The task is to find an elastic constant C13 of 49 GPa, within 3 GPa, among 16 crystals that contain barium. Candidates are calculated one at a time using PBEsol in the unnamed plane-wave code.

Below is the formation energy of each candidate, as obtained in earlier calculations.

<table>
<tr><th>candidate</th><th>structure</th><th>formation energy (eV/atom)</th></tr>
<tr><td>Ba2Ag2SbP</td><td>P-6m2</td><td>-0.76</td></tr>
<tr><td>BaZnPdSb2</td><td>P4/nmm</td><td>-0.71</td></tr>
<tr><td>Ba3Hf2SnO9</td><td>P4/mmm</td><td>-3.06</td></tr>
<tr><td>Ba2CuO2F</td><td>R-3m</td><td>-2.40</td></tr>
<tr><td>Ba3HfTi2O9</td><td>P-3m1</td><td>-3.29</td></tr>
<tr><td>Ba2NbBiO6</td><td>P4/mmm</td><td>-2.41</td></tr>
<tr><td>Ba4CaO5</td><td>I4/m</td><td>-2.64</td></tr>
<tr><td>BaSrTa2O6</td><td>P4/mmm</td><td>-2.97</td></tr>
<tr><td>BaBi</td><td>P-6m2</td><td>-0.88</td></tr>
<tr><td>Ba2VInO6</td><td>P4/mmm</td><td>-2.44</td></tr>
<tr><td>Ba3Ta2O8</td><td>R-3m</td><td>-3.02</td></tr>
<tr><td>BaTa2Al2Pb3O12</td><td>I4mm</td><td>-2.48</td></tr>
<tr><td>BaNbS3</td><td>P6_3/mmc</td><td>-1.57</td></tr>
<tr><td>Ba2ZrNbO6</td><td>P4/mmm</td><td>-3.15</td></tr>
<tr><td>BaAlSi</td><td>P-6m2</td><td>-0.42</td></tr>
<tr><td>Ba2CaTi3O9</td><td>P-3m1</td><td>-3.20</td></tr>
</table>

Candidates are chosen using a trend seen in earlier results for crystals that contain barium. Those with a higher formation energy mostly show a lower elastic constant C13.

We begin with BaSrTa2O6, which gives 96 GPa.

Since the value is above the target, we turn to BaNbS3, with a higher formation energy of -1.57 eV/atom. It returns 25 GPa.

Since the value is below the target, we turn to Ba2CuO2F, with a lower formation energy of -2.40 eV/atom. It returns 39 GPa.

The result falls short of the target. We move to a lower formation energy and take Ba4CaO5 (-2.64 eV/atom), which yields 48 GPa.

That meets the target of 49 GPa within the tolerance. The search ends here, after four runs.